Among 11 crystals of three elements, which one has a formation energy close to -0.5247 eV/atom? We accept anything within 0.0300 eV/atom. Each run is an LDA calculation in CP2K. From earlier calculations, we already know the volume per atom of each candidate. Here they are.

| candidate | volume per atom (Å³) |
|---|---|
| Zn2PF (P-6m2) | 16.0 |
| In4As3P (Pmm2) | 26.9 |
| GaInAs2 (Aem2) | 24.8 |
| Cd2SeS (P4/mmm) | 20.7 |
| Hg4TeSe3 (Pmm2) | 29.5 |
| In4As3P (Amm2) | 26.9 |
| Zn2PBr (R3m) | 22.3 |
| Ga2AsP (R3m) | 20.9 |
| Ga3P2N (P3m1) | 16.8 |
| CuSbSe2 (P3m1) | 24.7 |
| MgZn2O3 (P3m1) | 11.6 |

For crystals of three elements, a larger volume per atom mostly goes with a higher formation energy. That is what earlier results show. So it guides which candidate we pick.

The search begins with Zn2PBr. Its formation energy is -0.4824 eV/atom.

The value is above the target. Next comes a crystal with a smaller volume per atom: Ga2AsP, at 20.9 Å³. Its result is -0.3693 eV/atom.

The rule of thumb fails for Ga2AsP. Its result is further from the target. The volume per atom is only part of the picture. Since the value is too high, a candidate with a smaller volume per atom is chosen, namely Cd2SeS (20.7 Å³). The calculation gives -0.5075 eV/atom.

This is close enough to -0.5247 eV/atom. So this crystal is the one we wanted.